## Finding the biaxial strain in the (001) plane at which NbC (rock salt) has a desired volume per atom

This study addressed the biaxial strain in the (001) plane required for a volume per atom of 10.72 Å³ in NbC (rock salt), within 0.02 Å³. The volume per atom was calculated with LDA using VASP 6.6.1. Only the settings -2.4, -1.6, -0.8 and 0 % were available for the calculations.

At 0 %, the initial run resulted in 10.86 Å³. It is known that stretching a crystal usually gives it more volume. As the current value was too high, -1.6 % was tried next and yielded 10.58 Å³. A straight line through the last two runs reached the target at about -0.80 %. The nearest available setting, -0.8 %, gave 10.72 Å³. This result, 10.72 Å³ at -0.8 %, satisfied the target of 10.72 Å³, and the search ended after three runs.